This search went through 11 crystals that contain tin to find one with a band gap of 2.46 eV, within 0.10 eV, with the band gap obtained for each candidate in turn from LDA calculations in CP2K. All structures used here had first been relaxed with PBEsol. The following table lists the mean atomic mass, already known for each candidate.

```
candidate	mean atomic mass (u)
Cu2ZnSnSe4 (I-4)	78.4
Si2GeSn3N8 (Imm2)	42.6
CoSn (P6/mmm)	88.8
K2SnF6 (P-3m1)	34.5
MnTl4SnF12 (R-3m)	67.7
SiGe2SnO8 (P1)	35.0
SnC (P3m1)	65.4
Cu3Sn (Fm-3m)	77.3
Sn3N4 (P6_3/m)	58.9
FeSn (P6/mmm)	87.3
Ge5Sn2Se7 (C2/m)	82.4
```

The choice of the next candidate followed earlier results for crystals that contain tin, in which a higher mean atomic mass was mostly accompanied by a smaller band gap.

The search began with K2SnF6. Its band gap was calculated as 5.01 eV. Since the value was too high, the next candidate had a higher mean atomic mass. This was SnC, with a mean atomic mass of 65.4 u, and it gave 0.00 eV. The result was below the target, and we moved to a lower mean atomic mass with SiGe2SnO8 (35.0 u), which gave 3.31 eV. From the last two results, a linear estimate pointed to a mean atomic mass of about 42.8 u. Among the remaining candidates, Si2GeSn3N8 was closest, with 42.6 u, and its result was 1.02 eV. No crystal was found. The guiding rule, together with the values obtained so far, narrowed the expected mean atomic mass to the range from 35.0 u to 42.6 u, yet no candidate left untried lay within it. The nearest value came from SiGe2SnO8, which gave 3.31 eV.